The question here is at which pressure the band gap of CdPbSe2 (R3m) comes to 0.81 eV, to within 0.02 eV. Calculations with PBEsol in ABINIT are used to find it. Keep in mind that runs are possible at 0, 1, 2 and 4 GPa and at no other settings.

We begin at 0 GPa, which gives 1.01 eV. Too high at the first, end-of-range setting. That leaves settings on one side only. The next, 2 GPa, gives 0.81 eV. That lies close enough to the target of 0.81 eV, and the search is complete after two runs.